### Search among crystals with the antifluorite structure for a target mean nearest-neighbour distance

Among 10 crystals with the antifluorite structure, one with a mean nearest-neighbour distance of 2.75 Å ± 0.04 Å is to be found. PET-MAD-S 1.6+D3(BJ) calculations in UPET are made for one candidate at a time. For each candidate, the mean atomic mass is known beforehand. These values are listed here.

| candidate | mean atomic mass (u) |
|---|---|
| Mg2C | 20.2 |
| Na2Se | 41.7 |
| Rb2S | 67.7 |
| Rb2O | 62.3 |
| Li2Te | 47.2 |
| K2S | 36.8 |
| Na2O | 20.7 |
| K2Te | 68.6 |
| K2O | 31.4 |
| Li2O | 10.0 |

Among crystals with the antifluorite structure, a higher mean atomic mass has mostly been found together with a larger mean nearest-neighbour distance in earlier results. The choice of the next candidate was guided by this.

First, Rb2S is tried, giving 3.33 Å.

The value lies above the target, and a candidate with a lower mean atomic mass is taken: Li2Te (47.2 u), which gives 2.78 Å.

With this, the sought crystal is found, and no further candidates were calculated.